Finding the biaxial strain in the (001) plane that sets the density of LiC (Immm)

The density of LiC (Immm) should come to 1.357 g/cm³, give or take 0.004 g/cm³. We vary the biaxial strain in the (001) plane and compute the density with PBE in the unnamed code. Calculations exist for -2, -1, 0, +1 and +2 % and for no other settings.

The first run, at −2 %, gives 1.383 g/cm³. So far the result is too high. We know that stretching a crystal usually lowers its density. This points to 0 %, which gives 1.338 g/cm³. A linear estimate from the last two runs points to about −0.8 %. We run the nearest setting, −1 %, and get 1.360 g/cm³. This is within the tolerance, so the search ends.